Which share of Br replaced by I brings the density of Ca4SiBr4 (P-43m) to 3.181 g/cm³ within 0.020 g/cm³? LDA runs in SIESTA 5.4.2 decide it. Only 0, 25, 50, 75 and 100 % are available as settings.

First run at 100 %: 3.231 g/cm³. Value too high at the extreme setting of the first run. That leaves settings on one side only. Next: 75 %, giving 3.176 g/cm³. This lies within tolerance. No further runs are needed.